This section asks one question. What number of layers gives MoSe2 (P6_3/mmc) a band gap of 1.511 eV, within 0.030 eV? Runs with LDA (VWN) in FLEUR MaX-R8.1 settle it. These calculations start from structures relaxed beforehand with rev-vdW-DF2. The calculations can be done at 1, 2, 3 and 4 layers only.

At 4 layers, the first run yields 0.913 eV. The search started from an extreme setting. That run gave a value that was too low. All remaining settings therefore lie on one side. The next choice was 3 layers, which gave 0.982 eV.

The direction was right, the step too short. A run at 2 layers goes further and gives 1.145 eV. The value moved the right way but has not reached the target. We continue to 1 layer. It yields 1.512 eV. This matches the target within the tolerance, so the search ends after four runs.